Among 11 crystals of four elements, which one reaches a minimum direct gap of 3.27 eV within 0.10 eV? PBE calculations in the unnamed plane-wave code test one candidate at a time.

The table gives the mean nearest-neighbour distance of the candidates, known from earlier calculations.

```
candidate,structure,mean nearest-neighbour distance (Å)
Sc3GaIn2N6,C2/m,2.22
LaY2AlO6,P3m1,2.20
TiZnCu2S4,I-4,2.31
Rb2Li2AsBr,R3m,2.99
Mg2SiSnN4,I-4,1.90
YScAlN3,Imm2,2.17
CaZnPI,R3m,2.73
AlGa2As2P,Pm,2.43
SiGeN2O,P2_1,1.71
Ca2TiSnO6,Pmm2,2.02
Ba2SrSn3O9,Cmmm,2.24
```

For crystals of four elements, earlier results link a larger mean nearest-neighbour distance to a smaller minimum direct gap in most cases. The choice of the next candidate follows this trend.

The calculation for SiGeN2O comes first and yields 3.62 eV. To lower the result, a crystal with a larger mean nearest-neighbour distance is taken: Ca2TiSnO6 (2.02 Å). Its result is 3.29 eV. The result lies within the tolerance, so this crystal is the one sought. The search took two runs.